The task was to find which of 10 crystals that contain arsenic had an elastic constant C33 of 105 GPa, within 6 GPa. The elastic constant C33 was calculated with r2SCAN+rVV10 in VASP for one candidate at a time. We started from the mean nearest-neighbour distance of the candidates, which earlier calculations had already provided, as given below.

| candidate | mean nearest-neighbour distance (Å) |
|---|---|
| PbAs2O6 (P-31m) | 1.9173 |
| Al3SbAs2 (I-4m2) | 2.5037 |
| Al3AsP2 (P3m1) | 2.3784 |
| Ga3AsP2 (P3m1) | 2.3669 |
| Al3As2P (I-4m2) | 2.4147 |
| As2Te2Se (R-3m) | 2.8061 |
| NiAs2O6 (P-31m) | 1.8602 |
| BAs (P-6m2) | 1.9440 |
| In3As2P (I-4m2) | 2.5973 |
| Ga3As2P (I-4m2) | 2.4063 |

Previous results for crystals that contain arsenic pointed to a lower elastic constant C33 in those with a larger mean nearest-neighbour distance, and this served as the guide for the search.

1. As2Te2Se was taken first, and its elastic constant C33 came out at 36 GPa.
2. With the result too low, we chose Al3SbAs2, whose mean nearest-neighbour distance of 2.5037 Å was smaller. Its calculation gave 104 GPa.

That result matched 105 GPa within the tolerance, so the search stopped after two runs.